Screening crystals of space group P3m1 by mean nearest-neighbour distance

A mean nearest-neighbour distance of 2.56 Å, within 0.02 Å, is sought among 10 crystals of space group P3m1. The mean nearest-neighbour distance of each candidate is obtained separately from an LDA calculation in VASP. The mean atomic mass of every candidate is already known and is listed below.

```
candidate,mean atomic mass (u)
YGa5N6,43.5
Co2NiGe2,64.4
Ta3AlCo8,86.8
Tl3CoAu,173.8
Ga4In2Sb3As3,91.5
VMoAs2,74.2
B6Sb5N,57.3
CdHgS2,94.3
Ga4TeSe2S,74.6
Ni2PtIrSi2,93.5
```

For crystals of space group P3m1, earlier calculations indicate that where the mean atomic mass is higher, the mean nearest-neighbour distance is mostly larger as well. This trend steers the search. The crystal Ga4TeSe2S comes first, and its mean nearest-neighbour distance turns out to be 2.43 Å. Since the result lies below the target, the next candidate should have a higher mean atomic mass. The crystal CdHgS2, with 94.3 u, gives 2.51 Å. That is too low, so a crystal with a higher mean atomic mass is chosen next: Tl3CoAu, whose mean atomic mass is 173.8 u. It gives 2.74 Å. After three runs, the closest result remains that of CdHgS2, at 2.51 Å. The search rule and the values obtained so far indicate that the wanted crystal has a mean atomic mass between 94.3 u and 173.8 u, and as no untried candidate lies in that range, the search ends without a match.